Target: a mean nearest-neighbour distance of 2.3250 Å for Cr3Si (Pm-3n), within 0.0020 Å. The setting varied is biaxial strain in the (111) plane, and each run uses PBE in GPAW 26.7.0. Runs can be performed only at -3.6, -2.4, -1.2 and 0 %.

The search starts at -3.6 %, which gives 2.2809 Å. Because stretching a crystal usually moves its atoms apart, a value that is too low points towards -1.2 %. That setting yields 2.3095 Å. From the last two runs, a linear estimate places the target at roughly +0.1 %. The run at 0 %, the nearest setting, yields 2.3246 Å. That meets the target of 2.3250 Å within the tolerance, and the search stops after three runs.